The aim here is to find the pressure for which YNbO4 (I-4m2) has a minimum direct gap of 3.367 eV, to within 0.009 eV. Calculations were carried out with VASP at the mBJ level. All calculations used structures that had been relaxed beforehand with PBEsol. Runs are available at 0, 4, 8 and 12 GPa and at no other settings.

At 12 GPa, the calculated value is 3.387 eV.

Since the first run was made at an extreme setting and the value obtained was too high, the remaining settings all lie on one side. Of these, 4 GPa is the next, and it gives 3.288 eV.

Since the target is bracketed by the runs at 4 GPa and 12 GPa, the next calculation was made at 8 GPa, within this interval, and yields 3.342 eV.

Settings 8 GPa and 12 GPa are adjacent among those available, and the target of 3.367 eV lies between their results, yet neither result falls within the tolerance. The closer of the two is 12 GPa, with 3.387 eV. A linear interpolation between the two results reaches the target at about 10.2 GPa.

All runs described above are summarised below, in the order in which they were performed.

| pressure (GPa) | minimum direct gap (eV) |
|---|---|
| 12 | 3.387 |
| 4 | 3.288 |
| 8 | 3.342 |